## Picking one of the crystals that contain arsenic by its formation energy

Among 9 crystals that contain arsenic, which one comes to a formation energy of -1.87 eV/atom, within 0.08 eV/atom? To find out, SevenNet-0+D3(BJ) calculations are run in SevenNet 0.13.0, one crystal at a time. The table below collects the mean nearest-neighbour distance for every candidate, as found in earlier calculations.

| candidate | mean nearest-neighbour distance (Å) |
|---|---|
| Sb2As2Te5Se (R3m) | 2.912 |
| Ga5As4P (R3m) | 2.423 |
| BiAsF10 (P4/m) | 1.901 |
| AlGaSbAs (Cm) | 2.505 |
| Ta3NbAs4O20 (Pm) | 1.756 |
| Ga5Sb4As (Imm2) | 2.576 |
| NbAsO5 (Pnma) | 1.760 |
| ZnGa2SiAs4 (I-42m) | 2.406 |
| Ba2TaAsO6 (Fm-3m) | 2.209 |

In previous results for crystals that contain arsenic, the formation energy is mostly higher when the mean nearest-neighbour distance is larger. That trend guides which candidate to try.

The search begins with Ta3NbAs4O20, whose formation energy is -2.01 eV/atom.

Since the value lies below the target, we take BiAsF10, whose mean nearest-neighbour distance is larger at 1.901 Å. Its result is -1.83 eV/atom.

Since this lies within the tolerance, the search ends with this crystal.